Here the search runs over 12 sheets that contain sulfur. The aim is an effective hole mass of 0.190 mₑ, within 0.020 mₑ, and each candidate is calculated separately with PBE+D3(BJ) in the unnamed plane-wave code. We begin from the minimum direct gap of the candidates, available from earlier calculations and listed below.

| candidate | form | minimum direct gap (eV) |
|---|---|---|
| Sb4Se3S3 | 2 layers | 0.402 |
| CaBiS2F | 2 layers | 0.548 |
| W2MoSeS5 | single layer | 1.794 |
| Mo3Se2S4 | single layer | 1.706 |
| ZrHf2Se4S2 | single layer | 0.619 |
| In4TeSe2S | single layer | 1.294 |
| GeSnSe3S | 2 layers | 0.404 |
| SiS2 | 2 layers | 3.322 |
| ZrHf2Te2S4 | single layer | 1.077 |
| Sn3Se2S4 | single layer | 1.547 |
| SnSeS | single layer | 0.968 |
| WMoSe3S | single layer | 1.531 |

In earlier results for sheets that contain sulfur, the crystals whose minimum direct gap is larger mostly have an effective hole mass that is larger. This trend guides the choice.

We begin with CaBiS2F and obtain 0.092 mₑ. Too low. Following the rule of thumb, we choose ZrHf2Se4S2, whose minimum direct gap of 0.619 eV is larger, and find 0.181 mₑ. This crystal is therefore the one we were looking for.